A search among crystals that contain nitrogen for a chosen effective electron mass

I sought, among 11 crystals that contain nitrogen, a crystal with an effective electron mass of 0.301 mₑ within 0.020 mₑ. The effective electron mass was computed with PBEsol in SIESTA 5.4.2, one candidate at a time.

For each candidate I already have the band gap from previous calculations, which the following table lists.

```
candidate          band gap (eV)
Al4SeCN2 (I-42m)             0.4
YSc3InN5 (Cm)                0.7
ZnSiN2 (P3m1)                0.8
Zr3Si3N8 (R-3m)              0.9
HfSn2N4 (P2_1/m)             0.7
ScInN2 (P4/nmm)              0.5
NaLi3ScNbN4 (Pm)             0.7
BiCN2F (Cmcm)                1.4
Al7GaN8 (P3m1)               3.6
KLiSnN2 (P-4m2)              0.5
Na3LiNb4N8 (R-3m)            1.0
```

To choose among the candidates, I rely on a trend seen in earlier results for crystals that contain nitrogen: where the band gap is larger, the effective electron mass is mostly larger as well. For NaLi3ScNbN4, the first candidate, I obtain 0.468 mₑ. As the value is too high, I went on to Al4SeCN2, whose band gap of 0.4 eV is smaller. The calculation gives 0.201 mₑ. As the value is too low, I went on to ScInN2, whose band gap of 0.5 eV is larger. The calculation gives 0.300 mₑ. That matches the target of 0.301 mₑ, and the search among the crystals is complete.